## Screening crystals of space group Imm2 by maximum zone-centre phonon frequency without LO shift

Among 12 crystals of space group Imm2, we seek one with a maximum zone-centre phonon frequency without LO shift of 744 cm⁻¹ within 20 cm⁻¹. The calculations use PBEsol as implemented in the unnamed plane-wave code, one candidate at a time. Previous calculations provide the bulk modulus for all candidates. The table below collects them.

| candidate | bulk modulus (GPa) |
|---|---|
| In3AsP2 | 63 |
| Ga2InSb3 | 48 |
| Mg2Zn2CdO5 | 126 |
| GaIn2As3 | 59 |
| In2BSb3 | 54 |
| Al5Sb3As2 | 60 |
| SnPb2C3 | 108 |
| TiTaSiC3 | 280 |
| Al2Ga2InN5 | 181 |
| Cd4HgTe5 | 41 |
| Nb2AsP | 190 |
| Zn2CdHg2Te5 | 45 |

The choice of candidates follows a trend in earlier results for crystals of space group Imm2. There, a higher bulk modulus mostly comes with a higher maximum zone-centre phonon frequency without LO shift. Our first candidate, Mg2Zn2CdO5, yields 588 cm⁻¹. The result is too low. We therefore pick a crystal with a higher bulk modulus: Al2Ga2InN5, at 181 GPa. It gives 744 cm⁻¹. It matches 744 cm⁻¹ within the tolerance. The search ends after two runs.